At which biaxial strain in the (001) plane does the density of WMoO6 (P4cc) come to 5.71 g/cm³, give or take 0.01 g/cm³? We answer this with PBE runs in SIESTA 5.4.2. The available settings are limited to -1, -0.5, 0, +0.5 and +1 %, and the answer must be sought among these.

We started at 0 % and got 5.65 g/cm³.
-1 % is the next setting to try, since the current value is too low and stretching a crystal usually lowers its density. It comes out at 5.71 g/cm³.
That matches 5.71 g/cm³ within the tolerance. Search finished.